Target: a strain normal to the plane of −1.211 % for Na3Sb (P6_3/mmc), within 0.100 %. Setting to vary: biaxial strain in the (11-20) plane. Each value is calculated with PBEsol in VASP. Only -2.4, -1.2, +1.2 and +2.4 % can be used as settings.

The first run is at −1.2 %. It gives 0.547 %. The value so far is too high. Since a crystal that is stretched in a plane usually gets thinner across it, the next setting is +2.4 %. It gives −1.162 %. At +2.4 % we get −1.162 %. This is within the tolerance, so the search ends here after two runs.